Exercise: search 12 crystals that contain tin for an effective hole mass of 0.30 mₑ. The tolerance is 0.02 mₑ. We calculate one candidate at a time with SCAN in VASP 6.6.1. The geometries used here come from an earlier relaxation with rev-vdW-DF2. We already know the band gap for every candidate from earlier calculations. They are collected in the following table.

```
candidate  structure  band gap (eV)
GeSnS2        Pmc2_1          1.080
SnPbNF          Amm2          0.718
GeSnO2        P2_1/m          1.375
GeSnSe2       Cmc2_1          0.332
SnPbBr4         P2/m          2.282
MgSnS2          P4mm          0.993
CdSn3O4         P4mm          0.520
GeSnO2        Cmc2_1          1.764
SnO           Pmn2_1          1.666
ZnGeSn2O4         Cm          1.282
MgSn3O4         P4mm          1.327
Sn3Se2S4        P3m1          1.055
```

Among crystals that contain tin, a larger band gap mostly goes with a larger effective hole mass. This is known from earlier results. It helps us choose the next candidate.

The search begins with SnO, which gives 0.85 mₑ. That value is too high. A smaller band gap should help, so we try GeSnS2 (1.080 eV). The result is 0.56 mₑ. The linear estimate gives a band gap of 0.555 eV. The best match left is CdSn3O4, at 0.520 eV. The calculation gives 0.86 mₑ. The result for CdSn3O4 moved away from the target. This goes against the rule of thumb. Clearly the band gap is not all that counts. We continue the search. We are above the target. We therefore move to a smaller band gap. The candidate GeSnSe2 has 0.332 eV and gives 0.30 mₑ. The value matches the target within the tolerance. This crystal is the one sought, found after four runs.